The aim is to find the biaxial strain in the (0001) plane at which Si2SnC3 (P3m1) has a density of 4.631 g/cm³, to within 0.020 g/cm³. Runs are made with PBE in VASP. Only the following settings can be run: -3, -2, -1 and 0 %.

Starting at -3 %, the value comes out as 4.834 g/cm³.

So far the result is too high. From physics we know that stretching a crystal usually lowers its density. Following that, the next run is at -1 %, which gives 4.663 g/cm³.

The change went the right way, so we go on to 0 %. The result is 4.581 g/cm³.

The best that the available settings offer is -1 %, with 4.663 g/cm³, and that is still outside the tolerance. The target 4.631 g/cm³ lies between the results for the neighbouring settings -1 % and 0 %. A straight line through those two results crosses the target at about -0.6 %.